Screening crystals of space group P-6m2 by density

Here I try to find, out of 9 crystals of space group P-6m2, one whose density is 4.41 g/cm³ within 0.30 g/cm³. Each candidate is calculated separately with PBEsol in VASP. Each candidate's mean atomic mass is known beforehand and appears below.

| candidate | mean atomic mass (u) |
|---|---|
| TaNi6Si3Ge3 | 64.3 |
| ZnIn2GeO6 | 46.4 |
| ZnAl2GeO6 | 28.8 |
| ZrGaP2F | 48.4 |
| TaW2Mo2C5 | 80.1 |
| HfCrN2 | 64.6 |
| Fe6CoMo | 61.2 |
| Sr2Y2P2C | 61.0 |
| ZnGa2GeO6 | 37.3 |

In earlier results for crystals of space group P-6m2, the density mostly rises with the mean atomic mass, so a higher mean atomic mass points to a higher density. I picked candidates on that basis.

1. For ZnIn2GeO6, the first candidate, I get 6.43 g/cm³.
2. Since the value is above the target, I choose ZnGa2GeO6, whose mean atomic mass is lower at 37.3 u. Its result is 5.74 g/cm³.
3. To bring the value down, I pick ZnAl2GeO6, with a lower mean atomic mass (28.8 u), and get 4.61 g/cm³.

It matches the target of 4.41 g/cm³, so the search ends with this crystal.